**Target bulk modulus among crystals that contain selenium**

The bulk modulus was to come to 56.4 GPa, within 1.0 GPa, for one of 9 crystals that contain selenium. The candidates were calculated singly with PET-MAD-S 1.6 in UPET.

Earlier calculations had already given the volume per atom of every candidate. These values are listed below.

| candidate | volume per atom (Å³) |
|---|---|
| Zn4TeSe3 (Cm) | 24.2 |
| Ta4AlTe4Se4 (F-43m) | 25.7 |
| Pb6Te3Se2S (C2/m) | 31.8 |
| Ta2NbWSe8 (P2/m) | 22.1 |
| InAuSe2 (P3m1) | 28.1 |
| Zn4SeS3 (P-43m) | 20.4 |
| Mg2CdTe2Se (P3m1) | 31.6 |
| Al4Cd2Se3S5 (Cm) | 20.7 |
| Cd4TeSeS2 (P-4m2) | 28.5 |

Among crystals that contain selenium, earlier results had shown that the bulk modulus was mostly lower where the volume per atom was larger. The candidates were picked with this in mind.

The first candidate was Cd4TeSeS2, with a bulk modulus of 50.4 GPa. Too low, so the search moved to a smaller volume per atom, choosing Ta4AlTe4Se4 at 25.7 Å³. It gave 54.7 GPa. Drawing a straight line through the last two results gave a volume per atom of about 24.6 Å³. Zn4TeSe3, at 24.2 Å³, was closest among those left and gave 56.1 GPa. This one fell within the tolerance and was taken as the result of the search for 56.4 GPa.